Using the unnamed code at the PBEsol level, we search for the pressure at which the lattice parameter a of Ni3Cu3Sn2 (R3m) equals 4.138 Å within 0.007 Å. Calculations could be carried out only at 0, 5, 10 and 20 GPa.

The search starts at 0 GPa and returns 4.192 Å. The value obtained so far is too high. Since pressure usually shortens the lattice parameters, the next run used 10 GPa, which gave 4.118 Å.

A linear estimate based on the last two runs places the target near 7.3 GPa. The closest available setting is 5 GPa, which yields 4.153 Å. The target of 4.138 Å lies between the results for 5 GPa and 10 GPa, which are neighbouring settings, but neither result falls within the tolerance. The closer of the two is 5 GPa, at 4.153 Å. Linear interpolation between them reaches the target at approximately 7.1 GPa.